**Maximum atomic spin moment of CoAgPtRu (Pmmm) as a function of pressure**

A series of PBEsol calculations with GPAW 26.7.0 was used to identify the pressure at which the maximum atomic spin moment of CoAgPtRu (Pmmm) comes to 1.71 μB, within 0.01 μB. Calculations are available only at the following settings: 0, 1.5, 3 and 4.5 GPa.

The first run, at 0 GPa, gives 1.75 μB. A value above the target at the limiting setting restricted the search to the settings on the opposite side. Accordingly, 1.5 GPa was chosen for the second run, and it gave 1.71 μB. The tolerance is thus satisfied, and the search terminates after two runs.